Which strain along [001] under uniaxial stress gives SrCuO2 (P4/mmm) a transverse strain of 0.188 %, within 0.020 %? Runs with r2SCAN in VASP settle it. The search is limited to -1.5, -0.75, +0.75 and +1.5 %, as runs at other settings are not possible.

The first run, at +0.75 %, gives -0.089 %. The value so far is too low. Since a crystal that is stretched in one direction usually shrinks across it, the next setting is -1.5 %. It gives 0.191 %. This is within the tolerance of the target, so the search ends.